Which of 11 crystals of the WC type has a Young's modulus of 168.97 GPa, within 20.00 GPa? To answer this, candidates are calculated one after another with PBEsol in the unnamed plane-wave code.

The formation energy of each candidate is known from earlier calculations and is listed in the table below.

```
candidate  formation energy (eV/atom)
LaLu                            0.085
CoCu                            0.156
WC                             -0.249
AuPt                            0.054
HfN                            -1.480
RuW                             0.091
NbC                            -0.206
CuAg                            0.138
TaP                            -1.028
WP                             -0.499
TaN                            -1.333
```

The next candidate was chosen using a trend from earlier results for crystals of the WC type: a higher formation energy mostly goes with a lower Young's modulus.

The first calculation, for TaN, gives 624.64 GPa. The value lies above the target. The next candidate, AuPt, has a higher formation energy of 0.054 eV/atom and gives 157.57 GPa. This is within the tolerance, and the search ended after two runs with this crystal.